# Which of the crystals of four elements has the band gap we need

The question was which of 11 crystals of four elements has a band gap of 1.0 eV, to within 0.1 eV. I calculated the band gap for one candidate at a time with r2SCAN+rVV10 in the unnamed code.

From earlier calculations, the formation energy of each candidate is as follows:

| candidate | formation energy (eV/atom) |
|---|---|
| MgMnW2O8 (P2) | −2.521 |
| Mn3Cd2Re3Ge4 (Cmmm) | 0.159 |
| Ca2NbBiO6 (Amm2) | −2.576 |
| AlGaAg2S4 (Ama2) | −0.716 |
| GeBi2Te2S2 (I-4m2) | −0.094 |
| SiSn2PbO8 (Cmmm) | −1.887 |
| Hf3Si4Ge4C3 (R3m) | 0.181 |
| Sc2GeTe2S2 (Imm2) | −1.207 |
| ScNbSn2F6 (Amm2) | −2.493 |
| Sb4Te4SeS (P2/m) | −0.202 |
| Sc3AlGa4O12 (P1) | −2.893 |

I chose candidates with one trend in mind: in earlier results for crystals of four elements, those with a higher formation energy tend to have a smaller band gap. First up was Ca2NbBiO6, at 3.3 eV. Too high, so I moved to a crystal with a higher formation energy, namely AlGaAg2S4 (−0.716 eV/atom), which gave 0.6 eV. Drawing a straight line through the two latest results gives about −0.992 eV/atom for the formation energy. Sc2GeTe2S2, at −1.207 eV/atom, is the nearest of the remaining crystals, and its result was 0.0 eV. The value for Sc2GeTe2S2 moved away from the target rather than towards it, a sign that the formation energy alone doesn't decide things. With the result too low, I turned to SiSn2PbO8, which has a lower formation energy (−1.887 eV/atom), and obtained 0.9 eV. So this is the crystal in question, and the search ended after four runs.